# Search among single layers that contain chlorine for a given ionisation energy

The task is to find, among 10 single layers that contain chlorine, one with an ionisation energy of 7.57 eV within 0.08 eV. Candidates are calculated one by one with PBEsol in the unnamed plane-wave code. From earlier calculations, the candidates have the following values of mean nearest-neighbour distance:

\begin{tabular}{lr}
\hline
candidate & mean nearest-neighbour distance (Å) \\
\hline
MgCdCl4 & 2.531 \\
Mn2NiPtCl8 & 2.350 \\
RbNbCl6 & 2.491 \\
LuYCl6 & 2.581 \\
InClO & 2.272 \\
LiNbCl6 & 2.364 \\
PbCl2 & 2.894 \\
NiHgCl4 & 2.419 \\
CdNiCl4 & 2.418 \\
Cr2BrClO2 & 2.102 \\
\hline
\end{tabular}

Among single layers that contain chlorine, a larger mean nearest-neighbour distance has mostly gone with a higher ionisation energy in earlier results, and the search uses this as a guide.

The calculation for NiHgCl4 comes first and yields 6.73 eV.

This is too low, so the next candidate has a larger mean nearest-neighbour distance: LuYCl6, at 2.581 Å. It gives 8.29 eV.

A linear estimate from the last two results points to a mean nearest-neighbour distance of about 2.506 Å. The closest remaining candidate is RbNbCl6, at 2.491 Å, which gives 7.60 eV.

The result lies within the tolerance, so this crystal is the one sought. The search took three runs.